**Finding the biaxial strain in the (001) plane at which ScAl2GaN4 (P-42m) reaches a given elastic constant C11**

To find the biaxial strain in the (001) plane that gives ScAl2GaN4 (P-42m) an elastic constant C11 of 248.8 GPa within 1.0 GPa, I ran PBEsol calculations in Quantum ESPRESSO 7.5. The available settings for runs are 0, +1.2, +2.4 and +3.6 %, and no others.

Run one, at 0 %: 238.2 GPa.

With the first run at the limit of the range giving a value that was too low, every remaining setting lies on one side of it. Next in line was +1.2 %, which gave 242.7 GPa.

From a straight line through the last two points, the target falls at about +2.8 %. At +2.4 %, the nearest setting, the result is 249.1 GPa.

That is within the tolerance of the target, so the search ends here.